We want to find the biaxial strain in the (110) plane at which HfPtGe (half-Heusler) has a minimum direct gap of 1.728 eV, within 0.030 eV. The runs are done with HSE06@PBE, using GPAW 26.7.0. The geometry of each crystal comes from an earlier relaxation with PBEsol. We should keep in mind that runs can only be made at the following settings: -1, 0, +1 and +2 %.

The first run, at 0 %, gives 1.982 eV. The value is above the target. With a single point the direction is not yet known, so a second run follows at -1 %. It gives 2.002 eV. That moved away from the target. The next run is on the other side, at +1 %, and gives 1.743 eV. With this the target of 1.728 eV is reached within the tolerance, and the search ends after three runs.